Using PBEsol as run in VASP, calculations are performed for InSbTeSe2 (single layer) at several values of the biaxial strain in its plane until its mean nearest-neighbour distance lies within 0.001 Å of 2.836 Å. Only the settings 0, +0.5, +1 and +2 % are available for the runs.

As a starting point, a run at +2 % yields 2.853 Å.

Stretching a crystal usually moves its atoms apart, as is known from physics. With the current value too high, this fixes the side on which the next setting lies, and +1 % was therefore run. Its result was 2.844 Å.

A straight line through the last two results reaches the target at about +0.11 %. The nearest available setting is 0 %, which gives 2.835 Å.

This is within the tolerance, and the search ends here after three runs.